Target: an effective electron mass of 0.05 mₑ, within 0.01 mₑ. Candidates: 11 crystals that contain indium. Method: PBEsol in VASP 6.6.1, one calculation at a time. The table lists the band gap of each candidate. The values come from earlier calculations.

\begin{tabular}{lrr}
\hline
candidate & structure & band gap (eV) \\
\hline
SrLiIn3P4 & P-43m & 0.4 \\
AlInAs2 & I-42d & 0.7 \\
Al2Ga2InAs3P2 & Pm & 0.7 \\
Al2GaIn5P8 & Fmm2 & 1.2 \\
LaInO3 & P3m1 & 1.5 \\
Cs2In2Br3Cl3 & Fmm2 & 0.8 \\
Ba2YInSe5 & Cmc2\_1 & 1.1 \\
ScGaInN3 & P3m1 & 1.6 \\
In5Cl9 & R-3c & 2.6 \\
Al7InSb4As2P2 & Cm & 0.6 \\
Al2Ga3InAs2N4 & P1 & 1.2 \\
\hline
\end{tabular}

Earlier data on crystals that contain indium help here. Those with a larger band gap tend to have a larger effective electron mass. So the band gap points to the next candidate. Start with In5Cl9. Result: 0.54 mₑ. Since the result is too high, the next candidate has a smaller band gap. This is Al7InSb4As2P2, with 0.6 eV. Its result: 0.20 mₑ. Too high. Next comes a crystal with a smaller band gap, SrLiIn3P4 (0.4 eV). Result: 0.05 mₑ. This is the crystal that was sought.